## Finding the biaxial strain in its plane that gives GaSe (single layer) a target ionisation energy

This brief looks for the biaxial strain in its plane at which GaSe (single layer) has an ionisation energy of 5.780 eV, to within 0.005 eV. The calculations use PBE and are run with VASP. For reference, the available settings are -0.8, 0, +0.8 and +1.6 %, and no others.

We begin at 0 %, which gives 5.807 eV. This is too high. One run does not show which way to go, so a second run is made at +0.8 %. It gives 5.777 eV. That is close enough to the target of 5.780 eV, and the search stops here. For reference, interpolating the results gives about +0.720 % as the setting for exactly 5.780 eV.